Target: a band gap of 3.857 eV for AlGa2N3 (P3m1), within 0.010 eV. The setting varied is biaxial strain in the (0001) plane, and each run uses HSE06 in VASP 6.6.1. Calculations are restricted to -2, -1, 0, +1 and +2 %, with no values in between.

At +1 %, the first result is 3.748 eV. This lies below the target, and one point gives no direction. A second run at 0 % returns 3.811 eV. By a linear estimate the target lies at about -0.7 %. The nearest setting is -1 %, and it returns 3.863 eV. The result is close enough to the target, and no further runs are needed.